### Finding the biaxial strain in the (0001) plane that gives Ga (R-3m) a chosen volume per atom

Which biaxial strain in the (0001) plane gives Ga (R-3m) a volume per atom of 20.92 Å³? A deviation of up to 0.04 Å³ is accepted. The volume per atom is calculated with PET-MAD-S 1.6 in UPET. The available settings are -2.25, -1.5, -0.75 and 0 %. No others can be computed.

We start at 0 % and get 21.46 Å³.

The value so far is too high. Since stretching a crystal usually gives it more volume, the next setting is −1.5 %. It gives 20.94 Å³.

Close enough to the target of 20.92 Å³. The search ends after two runs.